This report follows a search among 10 crystals that contain silicon. The target is a Young's modulus of 341.0 GPa within 10.0 GPa, and we calculate each candidate with PBE in GPAW 26.7.0. The table shows the volume per atom of every candidate, taken from earlier calculations.

```
candidate         structure  volume per atom (Å³)
CaSiO3     cubic perovskite                   9.5
Si2Se3S                  C2                  26.3
Si3Ge2Sn               P3m1                  23.9
Si2Ge              I4_1/amd                  21.5
Si5GeSn2                 Pm                  24.3
SiGe7                 P-43m                  23.5
SiC               NiAs type                   8.5
SiGe3Sn2               P3m1                  27.2
Si4GeC3               P-43m                  12.9
SiGe                   Pmma                  22.1
```

Among crystals that contain silicon, a larger volume per atom mostly goes with a lower Young's modulus, according to earlier results. The search uses this to pick candidates.

1. The first candidate is Si2Ge, and its Young's modulus comes out at 139.3 GPa.
2. We are below the target and move to a smaller volume per atom: CaSiO3, at 9.5 Å³, yields 363.6 GPa.
3. To bring the value down, we take Si4GeC3, a crystal with a larger volume per atom of 12.9 Å³. The result is 259.5 GPa.

With three runs complete, we find no crystal that meets the goal of 341.0 GPa. The data and the guiding rule call for a volume per atom from 9.5 Å³ to 12.9 Å³, and no untried candidate lies in that window. The closest we get is 363.6 GPa, for CaSiO3.